Matching a target transverse speed of sound within a set of crystals that contain palladium

Which of 11 crystals that contain palladium has a transverse speed of sound of 2.82 km/s, within 0.03 km/s? We calculate the transverse speed of sound with SevenNet-l3i5 in SevenNet, one candidate after another.

The table below collects the volume per atom of every candidate from earlier calculations.

| candidate | structure | volume per atom (Å³) |
|---|---|---|
| Cd7Pd3 | Im-3m | 21.8 |
| VPd3 | Cu3Au type | 14.9 |
| MnCoPd3Pt3 | Pmm2 | 15.0 |
| NiPdPt2 | Pmmm | 14.5 |
| CoNi6Pd | P4/mmm | 11.4 |
| Cu6PdSn | P4/mmm | 13.6 |
| NiPd5Ge3 | Amm2 | 15.0 |
| NiPd2IrSi4 | Pm | 14.3 |
| Zr3Al3Ag2Pd | P-62m | 18.6 |
| NiPd3Pt2Si3 | Amm2 | 14.1 |
| TiFeNi3Pd3 | P-4m2 | 13.2 |

For crystals that contain palladium, earlier results link a larger volume per atom to a mostly lower transverse speed of sound, and the search relies on this link.

For the first candidate, NiPd3Pt2Si3, the calculation yields 1.83 km/s.

To bring the result up, we take a crystal with a smaller volume per atom, namely CoNi6Pd at 11.4 Å³. Its result is 2.81 km/s.

The result matches the target within the tolerance, which identifies this crystal as the one sought.